Tuning the mean nearest-neighbour distance of SnSiO4 (Pmn2_1) by biaxial strain in the (001) plane

At which biaxial strain in the (001) plane does the mean nearest-neighbour distance of SnSiO4 (Pmn2_1) reach 1.8588 Å, within 0.0007 Å? This is answered here by calculations with PET-MAD-S 1.6 in UPET. For reference, the available settings are -2.4, -1.2, 0, +1.2 and +2.4 %, and no others.

The search starts at 0 %, with a result of 1.8551 Å. It is known that stretching a crystal usually moves its atoms apart. With the current value too low, the next setting to try is +2.4 %, which yields 1.8621 Å. A linear estimate from the last two runs puts the target near +1.3 %. The closest setting that can be used is +1.2 %, and it gives 1.8586 Å. That is close enough to the target of 1.8588 Å, and the search stops here.

All runs described so far appear in the following table, in the order they were carried out.

```
strain (%)	mean nearest-neighbour distance (Å)
0	1.8551
2.4	1.8621
1.2	1.8586
```